## Screening crystals that contain germanium for a chosen band gap

We search 10 crystals that contain germanium for a band gap of 1.320 eV, within 0.200 eV, calculating one candidate after another with G0W0@PBE in VASP. The crystal structures were relaxed beforehand with PBE, a different method from the one used here. We already have the mean atomic mass of each candidate, shown below.

```
candidate   structure  mean atomic mass (u)
GeSnTe2            Pm                   112
SiGeS4            I-4                    38
Ge2TeS             Pm                    76
Si2GePb3C6       P31m                    69
TiGeO3           Amm2                    34
Si5Ge6Sn        P-4m2                    58
Al2SiGeO7          Cm                    24
TiGeSn2Se8        P-4                    82
ZrGeO4         Pmn2_1                    38
MgZnSiGeO6         R3                    29
```

Earlier results for crystals that contain germanium show that those with a higher mean atomic mass mostly have a smaller band gap. We use this to choose the next candidate.

The first calculation, for MgZnSiGeO6, gives a band gap of 5.520 eV. Too high. We move to a higher mean atomic mass and take TiGeSn2Se8, with 82 u, which gives 2.042 eV. Above the target, so a higher mean atomic mass is next: GeSnTe2 with 112 u. Result: 0.228 eV. So here is where the search ends. Going by the results so far and the rule we searched with, the crystal we want should have a mean atomic mass between 82 u and 112 u. None of the untried candidates falls in that window. The closest we got was TiGeSn2Se8, at 2.042 eV.